Which of 13 crystals of four elements has a minimum direct gap of 1.83 eV, within 0.10 eV? The minimum direct gap is calculated for one candidate at a time with PBE in CP2K. Previously calculated formation energy for each candidate:

| candidate | formation energy (eV/atom) |
|---|---|
| BaCa2Ti3O9 (Cmmm) | -3.0884 |
| Ba3ZrSn2O9 (P-3m1) | -2.4900 |
| Zn3Cd5SeS7 (P3m1) | -0.6885 |
| BaHfAl2O6 (R32) | -2.8826 |
| AlIn3SbP3 (Pmm2) | -0.2717 |
| KLiTa2O6 (Cmmm) | -2.6986 |
| Li2TaVO6 (R-3) | -2.4788 |
| Na2TaNbO6 (Pmm2) | -2.6054 |
| Ti2SnPb3O9 (Pmm2) | -1.9220 |
| MgHgW2O8 (P2) | -1.9992 |
| ZrHf2TiO8 (I-42m) | -3.3955 |
| CaHfMoO6 (F-43m) | -2.6666 |
| ZrHf2SiO8 (Pmm2) | -3.0032 |

The choice follows a trend seen in earlier results for crystals of four elements: where the formation energy is higher, the minimum direct gap is mostly smaller.

Starting with MgHgW2O8 gives a minimum direct gap of 2.54 eV.

The value is above the target, so Zn3Cd5SeS7 comes next. Its formation energy, -0.6885 eV/atom, is higher, and its result is 0.62 eV.

To bring the value up, Ti2SnPb3O9 is taken next, with a lower formation energy of -1.9220 eV/atom. It gives 1.83 eV.

With 1.83 eV, Ti2SnPb3O9 meets the target after three runs.